Among 13 crystals of four elements, one is sought whose band gap equals 1.52 eV to within 0.06 eV. Calculations with r2SCAN in GPAW 26.7.0 are made for a single candidate at a time. The crystal structures were relaxed beforehand with PBE, a different method from the one used for the values here. Each candidate's mean atomic mass is known beforehand and is given in the table below.

| candidate | mean atomic mass (u) |
|---|---|
| TaMnAlCo (F-43m) | 80 |
| Li7AgAuN3 (R3m) | 33 |
| MgHgTeSe (R3m) | 108 |
| Cu7Ag2Sn2Bi (P3m1) | 92 |
| Mg2ZnCdO4 (P4mm) | 36 |
| ScInCu2O4 (P2/m) | 44 |
| LuScBi2O6 (P3m1) | 73 |
| AlGaBAs3 (C222_1) | 55 |
| AuSn2SbSe5 (P3m1) | 106 |
| TiCoNiMo (F-43m) | 65 |
| Mg2ZnTe2S (P3m1) | 67 |
| InGaZnO4 (R3m) | 45 |
| TaNiIr2Si4 (Pm) | 92 |

For crystals of four elements, previous results indicate that the band gap is mostly smaller where the mean atomic mass is higher, and the search makes use of this.

1. First to be calculated is TaMnAlCo, with a band gap of 0.42 eV.
2. With the value below the target, a candidate with a lower mean atomic mass is needed, and ScInCu2O4 (44 u) gives 1.51 eV.

This is the crystal that was sought, and the search ends here.